A search among crystals that contain palladium for a crystal with a given maximum zone-centre phonon frequency without LO shift

Which of 10 crystals that contain palladium has a maximum zone-centre phonon frequency without LO shift of 327 cm⁻¹, within 7 cm⁻¹? We calculate the maximum zone-centre phonon frequency without LO shift one candidate at a time with PET-OMat-S in UPET. For each candidate, the mean atomic mass is already available, as shown in the following table.

```
candidate	structure	mean atomic mass (u)
SrLaPd4As4	C2/m	95.19
Fe2Pd3Pt3	P-4m2	127.02
Pd3Ru2Si10	I4/mmm	53.48
FePd3B4	Pm	52.29
Mn3PdIrMo3	Pm	93.91
AlNiPdBi	Pmn2_1	100.27
Cd3Ag2Au3Pd4	P-3m1	130.80
TiNiPd2Ge2	P-6m2	77.44
Fe2Pd9Pt	P4/mmm	105.38
In3Ag2Au3Pd4	P-3m1	131.40
```

Among crystals that contain palladium, a higher mean atomic mass has mostly gone with a lower maximum zone-centre phonon frequency without LO shift in earlier results, which helped direct the search. Starting with AlNiPdBi, the calculated maximum zone-centre phonon frequency without LO shift is 278 cm⁻¹. The result is below the target, so Mn3PdIrMo3, with a lower mean atomic mass of 93.91 u, is calculated next and gives 268 cm⁻¹. The result for Mn3PdIrMo3 moved away from the target, against the rule of thumb, so the mean atomic mass is not all that counts. The search continues. Since the result lies below the target, we turn to a crystal with a lower mean atomic mass, namely TiNiPd2Ge2 (77.44 u), which yields 271 cm⁻¹. To raise the result, we choose a crystal with a lower mean atomic mass, Pd3Ru2Si10 at 53.48 u, which gives 327 cm⁻¹. This crystal therefore meets the target of 327 cm⁻¹, which completes the search after four runs.